Which pressure gives In3SbP2 (I-4m2) a band gap of 1.312 eV within 0.020 eV? Calculations with PBE0 in PySCF 2.15.1 answer this. Structure relaxation had been done beforehand with PBEsol. Only 0, 1.5, 3 and 4.5 GPa can be used as settings for the runs.

The search begins at 0 GPa, with a result of 1.185 eV. At the end of the range, the first run fell short of the target. That leaves the settings on one side only. With 1.5 GPa, the result is 1.322 eV. With the result this close to 1.312 eV, within the tolerance, no further runs are needed. The search took two runs. Exactly 1.312 eV would lie at about 1.39 GPa, interpolated between the runs.